**Screening point defects in crystals that contain nickel by their change in volume per atom**

The task is to pick, from 14 point defects in crystals that contain nickel, one with a change in volume per atom of 2.98 %, allowing 0.20 % either way. The change in volume per atom of each candidate is calculated with PBE in SIESTA, one at a time. The following table gives, for each candidate, the distance to the site's neighbours found in earlier calculations.

```
candidate  crystal structure                      defect  mean distance to neighbours (Å)
NiSi2               fluorite  Ga-doped, cell of 24 atoms                           2.4205
MnNi2Sb              Heusler                      25% Li                           2.6811
FeNi3                   Cmmm                    16.7% Cu                           2.5160
Al4NiCu3              P4/mmm                      25% In                           2.9289
Al4Ni3Pt              P4/mmm                    8.33% Ag                           2.5947
Ni7Pt                   C2/m                    14.3% Pd                           2.5950
CoNiPd2               P4/mmm                      25% Cu                           2.6840
Ni3Sn2S2                R-3m                       25% P                           2.2068
Fe2Co3Ni3              P-4m2                    16.7% Pd                           2.5654
NiPt4Si5                P3m1                      20% Al                           2.5414
MgNi2O4               I4_1/a                    12.5% Mn                           1.9235
CoNi2Si6               P-3m1                    12.5% Cu                           2.4159
Ni3Cu3Sn2              P-6m2                    16.7% Ag                           2.7490
Al3Ni2                  R-3m                      25% Cu                           2.6694
```

To choose among the candidates, we relied on a trend seen in earlier results for point defects in crystals that contain nickel: a larger distance to the site's neighbours mostly goes with a larger change in volume per atom.

1. We begin the search with MnNi2Sb with 25% Li and obtain a change in volume per atom of 2.62 %.
2. The result is below the target. Following the rule of thumb, we turn to a larger distance to the site's neighbours and try Ni3Cu3Sn2 with 16.7% Ag (2.7490 Å), which gives 2.94 %.

With this result the crystal meets the requirement, and the search stops.